Screening crystals of four elements for a chosen Debye temperature

I looked for a crystal among 16 crystals of four elements whose Debye temperature is 294.7 K to within 20.0 K, computing one at a time with MACE-MPA-0 in MACE. Earlier calculations give the volume per atom of each candidate:

```
candidate    structure  volume per atom (Å³)
Ba2YNbO6         Fm-3m                 15.67
Nb2VCN2          P-6m2                 10.45
SiGeSn2O8         C2/m                 10.65
HfTiTa2Si8          Cm                 14.91
MgZn2CdTe4       P-4m2                 32.68
Ga2InAs2P        I-4m2                 24.59
AlGa2InSb4          Pm                 31.28
Al2Ga3As2N3        R3m                 15.39
Li2NbBiO6          R-3                 11.90
YAlSi2O7            C2                 11.29
Mg2SiSnO6           Cc                 12.00
Y3Sc2GaN6         C2/m                 12.97
TiNbCN           I-4m2                 10.43
La2AlFeO6       P4/mmm                 11.67
InCoAgSe3           Cm                 25.70
Ba3Al3SiGe2        R32                 28.10
```

Going by past results for crystals of four elements, those with a larger volume per atom mostly show a lower Debye temperature, and the candidate is chosen accordingly. First up: Ba2YNbO6, giving 452.8 K. Above the target. A larger volume per atom is tried with InCoAgSe3 (25.70 Å³), which gives 167.3 K. Too low. A smaller volume per atom should help, so the next candidate is Ga2InAs2P, with a volume per atom of 24.59 Å³. It gives 285.2 K. So this one matches 294.7 K, and the search ends here.